## Finding the biaxial strain in the (100) plane that gives CeVO4 (I4_1/amd) a chosen strain normal to the plane

For CeVO4 (I4_1/amd), we look for the biaxial strain in the (100) plane at which the strain normal to the plane comes to -0.4 %, within 0.1 %. Each run is a calculation with PBE in VASP. Calculations are available only at the following settings: -1.6, -0.8, +0.8 and +1.6 %.

At +1.6 %, the first calculation gives -0.8 %. The value so far is too low. Since a crystal that is stretched in a plane usually gets thinner across it, the next setting should lie on the side this indicates, so we try +0.8 %. It gives -0.4 %. The search therefore ends after two runs, since the result is within the tolerance.